Which biaxial strain in the (010) plane brings the volume per atom of SiGeSn2O8 (Cmm2) to 11.00 Å³? We accept results within 0.05 Å³. Each run is done with MACE at the MACE-MPA-0 level. Runs can be done at -1.5, 0, +1.5 and +3 % and nowhere else. Any answer has to come from one of these settings.

We start at +1.5 %. The result is 10.88 Å³. So far the result is too low. From physics, stretching a crystal usually gives it more volume. The next setting is chosen on the side this points to. +3 % gives 11.14 Å³. +1.5 % and +3 % are neighbours among the available settings. Their results bracket the target of 11.00 Å³. Neither result is close enough. The better of the two is +1.5 %, which gives 10.88 Å³. On a straight line between them, the target would sit at about +2.2 %.